# Finding a target band gap among crystals that contain sulfur

The goal is to find, among 11 crystals that contain sulfur, one with a band gap of 2.033 eV ± 0.100 eV. Each candidate is calculated with LDA in CP2K.

Previous calculations provide the formation energy of every candidate, as listed below.

```
candidate           formation energy (eV/atom)
Cd2HgSeS2 (P3m1)                        -0.486
CaMgAlAgS4 (I-4)                        -1.288
Sn3PbTeSe2S (Pmmm)                      -0.392
Cd4SnTe2S3 (I4mm)                       -0.405
TiMoTeSe2S (Pm)                         -0.822
Ga2SeS (Cm)                             -0.665
Pb5Te4S (C2/m)                          -0.416
Mo4Te7S (Pm)                            -0.303
Mg6SeS5 (P3m1)                          -1.389
Mg4Se3S (Cm)                            -1.237
In4SeS3 (Pm-3m)                         -0.532
```

Earlier results for crystals that contain sulfur show that those with a higher formation energy mostly have a smaller band gap. This guides the choice of the next candidate.

1. The search begins with Cd2HgSeS2, whose band gap is 0.000 eV.
2. Too low. The next candidate, CaMgAlAgS4, has a lower formation energy of -1.288 eV/atom and gives 2.051 eV.

It is the crystal that was looked for, found after two runs.